# Finding the strain along [010] under uniaxial stress that gives TaNb3V2C6 (C2/m) a wanted density

The question here concerns TaNb3V2C6 (C2/m): what strain along [010] under uniaxial stress brings its density to 8.250 g/cm³, give or take 0.005 g/cm³? Calculations with PET-MAD-S 1.6, carried out in UPET 0.3.1, provide the answer. For this question we are restricted to runs at -0.8, 0, +0.8 and +1.6 %.

The first run, at 0 %, gives 8.310 g/cm³. The result up to this point is too high. It is known that stretching a crystal usually lowers its density, so the setting has to be shifted accordingly, and with +0.8 % the calculation gives 8.283 g/cm³. If the last two results are joined by a straight line, the target falls at about +1.78 %. The closest setting on offer is +1.6 %, which gives 8.252 g/cm³. This lies within the tolerance of the target, so the search ends here.